### Selecting from crystals of four elements by minimum direct gap

Which of the 14 crystals of four elements has a minimum direct gap of 4.3 eV, within 0.2 eV? We calculate the minimum direct gap of one candidate after another with G0W0@PBE in VASP 6.6.1. The calculations use crystal structures that had already been relaxed with another method, r2SCAN.

The following list gives the known mean atomic mass for all candidates.

```
candidate   structure  mean atomic mass (u)
Sr2ZrSnO6       Fm-3m                 48.12
NaSeCN            R3m                 31.99
LaScAl2O6      P4/mmm                 33.38
YInSi2O7           C2                 33.81
Mg3CdTeS3        P3m1                 51.14
Ba2HfTiO6        P4mm                 59.70
AlIn3As2P2       Pmm2                 72.90
YScSi2O7           C2                 27.46
YGaIn2N4           Pm                 55.54
YSc2InO6           R3                 38.96
Hf2GeSnO8          Cm                 56.36
Ti2NiPtGe2      P-4m2                 82.46
TaSn2BiO6         R-3                 72.33
LaYAl2O6         Imm2                 37.78
```

To decide which candidate to try, we rely on earlier results for crystals of four elements, in which those with a higher mean atomic mass mostly have a smaller minimum direct gap.

The first candidate is YSc2InO6, whose minimum direct gap comes out at 5.2 eV.

Since the result is above the target, we turn to a crystal with a higher mean atomic mass, namely Sr2ZrSnO6 (48.12 u). It gives 5.7 eV.

The result for Sr2ZrSnO6 does not follow the expected trend and lies further from the target. So the mean atomic mass is not all that counts, and the search goes on. Since the result is above the target, we turn to a crystal with a higher mean atomic mass, namely Ba2HfTiO6 (59.70 u). It gives 4.2 eV.

We have therefore found the crystal in question and can stop here.